The search seeks, among 13 films that contain molybdenum, one with a density of states near the Fermi level of 1.3 states/eV per atom to within 0.1 states/eV per atom, calculating each candidate in turn with PBE in the unnamed code. Earlier calculations provide the mean nearest-neighbour distance for every candidate, as shown below.

```
candidate         crystal structure                    film  mean nearest-neighbour distance (Å)
V2Ni5Mo3Si5(110)                  –  10 Å, V at the surface                               2.3693
WMoSi4(100)                    Cmmm                  11.4 Å                               2.5554
WMoN(110)                      Imma                   4.5 Å                               1.9911
IrMoO5(010)                    Amm2                   3.9 Å                               1.8654
VMoN2(10-10)               P6_3/mmc                  12.1 Å                               2.0663
W2MoN3(010)                      Cm                   5.7 Å                               2.0919
TiMo(010)                      Cmmm                   7.0 Å                               2.6791
RuW2Mo(001)                       –  9 Å, Ru at the surface                               2.6310
WMoC(100)                     I-4m2                   4.3 Å                               2.1155
CoMo2S4(001)                   C2/m                  10.8 Å                               2.2714
NbMo5(100)                     P2/m                   8.3 Å                               2.5884
Ru3Mo(0001)                P6_3/mmc                  10.7 Å                               2.6061
HfTiMo2C4(010)                 C2/m                   7.8 Å                               2.0811
```

The choice is guided by earlier results for films that contain molybdenum, in which the density of states near the Fermi level is mostly higher where the mean nearest-neighbour distance is larger.

Starting with IrMoO5(010), the result is 0.3 states/eV per atom. To raise the result, RuW2Mo(001), with a larger mean nearest-neighbour distance of 2.6310 Å, is calculated next: 1.1 states/eV per atom. Too low, so the search turns to a larger mean nearest-neighbour distance, choosing TiMo(010) (2.6791 Å), which gives 1.3 states/eV per atom. This crystal meets the criterion, and the search concludes after three runs.